### Which of the crystals of space group Pm has the wanted minimum optical phonon frequency

Target: a minimum optical phonon frequency of 38 cm⁻¹, within 2 cm⁻¹, among 11 crystals of space group Pm. Candidates are computed in turn with PET-OMat-S in UPET 0.3.1.

Each candidate's bulk modulus, taken from earlier calculations:

| candidate | bulk modulus (GPa) |
|---|---|
| MnAl5Co2CuPt | 134.7 |
| HfNi3Si3Ge | 140.0 |
| Sb2Te2Se | 13.1 |
| Ga3As3N8 | 89.8 |
| Ag3Au2PdSn2 | 88.8 |
| Ta2PtWSi4 | 194.6 |
| Ti4Pt3RuSi8 | 134.1 |
| Ni2Pd2Si3Sn | 132.2 |
| Al4In4P3N5 | 105.1 |
| Co2Pt2SiSn3 | 126.7 |
| Co4Ni4Si3Ge | 199.9 |

Among crystals of space group Pm, those whose bulk modulus is higher have mostly shown a higher minimum optical phonon frequency in earlier results. The search uses this as a guide.

The first candidate, Ta2PtWSi4, gives 60 cm⁻¹.

To come down, the next choice is HfNi3Si3Ge, whose bulk modulus of 140.0 GPa is lower. It gives 69 cm⁻¹.

HfNi3Si3Ge breaks the rule of thumb and moves away from the target. Since bulk modulus is not all that counts, the search goes on. To come down, the next choice is Ag3Au2PdSn2, whose bulk modulus of 88.8 GPa is lower. It gives 37 cm⁻¹.

This is the crystal that was wanted, and the search ends.